Search for the share of P replaced by Sb at which In4AsP3 (P-43m) reaches a given lattice parameter a

Task: find the share of P replaced by Sb at which the lattice parameter a of In4AsP3 (P-43m) reaches 6.520 Å, within 0.030 Å. Each run calculates the lattice parameter a with PBE in VASP. Runs are possible only at 0, 33.3, 66.7 and 100 %.

At 33.3 %, the first calculation gives 6.188 Å. This is too low, and one run does not show which way to go, so a second run is made at 0 %. It gives 6.014 Å. A straight line through the last two runs reaches the target at about 97 %. The nearest available setting, 100 %, gives 6.527 Å. The result lies within the tolerance of the target, and the search stops after three runs.